# Finding the pressure at which TeSO6 (R-3) reaches a set minimum direct gap

Using PBE in FLEUR MaX-R8.1, I search for the pressure that gives TeSO6 (R-3) a minimum direct gap of 1.71 eV, with a tolerance of 0.01 eV. I took the structures from an earlier relaxation with PBEsol. In this workflow I am limited to the settings 0, 1.5, 3 and 4.5 GPa.

The run at 1.5 GPa comes first and gives 1.60 eV.
Too low so far. I need a second point to see the direction, and the run at 4.5 GPa gives 1.71 eV.
This result is close enough to the target of 1.71 eV, and I end the search after two runs.